### Worked exercise: searching point defects in crystals that contain arsenic for a given change in volume per atom

We are given 13 point defects in crystals that contain arsenic. We look for one whose change in volume per atom equals -3.55 % to within 0.10 %. Each candidate is calculated separately with MACE-MPA-0 in MACE. The table lists the distance to the site's neighbours of each candidate. These values come from earlier calculations.

| candidate | crystal structure | defect | mean distance to neighbours (Å) |
|---|---|---|---|
| In6SbAs2P3 | P31m | C-doped, cell of 36 atoms | 2.2725 |
| YAlAsP | Pmm2 | 25% Si | 2.3591 |
| KMgAs | P6_3mc | Sb-doped, cell of 24 atoms | 2.7450 |
| CaAuAs | P6_3/mmc | 12.5% La | 3.2726 |
| Al5GaAs2P4 | Cm | 12.5% C | 2.0338 |
| FeAs2 | Pnnm | Si-doped, cell of 24 atoms | 2.3756 |
| BaRu2As2 | I4/mmm | P-doped, cell of 25 atoms | 2.3199 |
| GaAs | I-4m2 | 3.7% Si, −2% biaxial strain in the (001) plane | 2.4214 |
| MnCuAs | Pnma | Pt-doped, cell of 24 atoms | 2.8112 |
| Al6As5P | Cm | Ga-doped, cell of 36 atoms | 2.4736 |
| Al6InAs2P5 | Imm2 | 10% Ge | 2.4763 |
| Al2In3As2P3 | R3m | 16.7% Te | 2.7986 |
| AlIn2As3 | I-4m2 | 6.67% Te | 2.8184 |

For point defects in crystals that contain arsenic, earlier results link the distance to the site's neighbours to the change in volume per atom. A larger distance to the site's neighbours mostly comes with a larger change in volume per atom. The search follows this trend.

A first calculation for Pt-doped MnCuAs yields a change in volume per atom of 1.05 %.

The last result lies above the target. We pick Al5GaAs2P4 with 12.5% C, since its distance to the site's neighbours of 2.0338 Å is smaller. Its result is -3.56 %.

This is within the tolerance. So this crystal is the one we were looking for.